A value of the biaxial strain in the (001) plane is sought for which WMoO6 (Imma) has a volume per atom of 13.918 Å³, within 0.030 Å³. The volume per atom is calculated with r2SCAN using VASP 6.6.1. No settings other than -1.5, 0, +1.5 and +3 % are available for runs.

The search is begun at 0 %, where 14.080 Å³ is found.

A value that is too high has been obtained up to this point. Given that stretching a crystal usually gives it more volume, the next run is made at -1.5 %. The result is 13.934 Å³. With this result inside the tolerance, the search is complete after two runs.